The aim was to find the biaxial strain in the (111) plane at which the volume per atom of Al3GaP4 (P-43m) reached 20.74 Å³, within 0.04 Å³. This was determined by calculations with PBE in Quantum ESPRESSO. No settings other than -1.6, -0.8, 0, +0.8 and +1.6 % could be used for the runs.

Starting at 0 %, the calculation gave a value of 20.84 Å³.

The current value was too high, and because stretching a crystal usually gives it more volume, the search turned to the side this implied. At -0.8 % the result was 20.62 Å³.

Between the neighbouring settings -0.8 % and 0 % the value passed the target of 20.74 Å³, yet both results remained outside the tolerance. Setting 0 % gave the closest value, 20.84 Å³, and a straight line through the two results reached the target near -0.36 %.